r2SCAN calculations in VASP are used to find the strain along [0001] under uniaxial stress that gives Si5Ge3Sn2 (R3m) a density of 4.25 g/cm³. A result within 0.01 g/cm³ counts as a match. No setting other than -2.4, -1.2, 0, +1.2 and +2.4 % is open for a run.

The search starts at 0 %. The result there is 4.18 g/cm³. So far the result is too low. Since stretching a crystal usually lowers its density, the search moves to -2.4 %. The value there is 4.25 g/cm³. This is within the tolerance of the target. The search ends.